We look for the share of P replaced by S that gives TaNbP2 (Pmm2) a distance to the site's neighbours of 2.539 Å, within 0.001 Å. Each run is a PET-MAD-S 1.6 calculation in UPET. Runs were possible at a fixed set of settings only. These were 0, 6.25, 12.5 and 25 %.

The first run is at 12.5 %. It gives 2.531 Å.

The result is below the target. We need a second point to learn the direction. At 6.25 %, we get 2.536 Å.

A linear estimate from the last two results points to about 2.5 %. We run the closest setting, 0 %, and get 2.539 Å.

The target is reached, and the search ends after three runs.